Finding the strain along [100] under uniaxial stress that gives Al2Ga2AsP3 (Pm) the transverse strain I want

The question is at which strain along [100] under uniaxial stress the transverse strain of Al2Ga2AsP3 (Pm) reaches −0.13 %, within 0.03 %, and PBE calculations in SIESTA 5.4.2 are used to find it. Only -1.6, -0.8, +0.8 and +1.6 % are available as settings for the runs.

The first run, at +1.6 %, gives −0.27 %. The value so far is too low, and since a crystal that is stretched in one direction usually shrinks across it, the next setting to try is +0.8 %, which gives −0.14 %. The result is within the tolerance, which ends the search after two runs.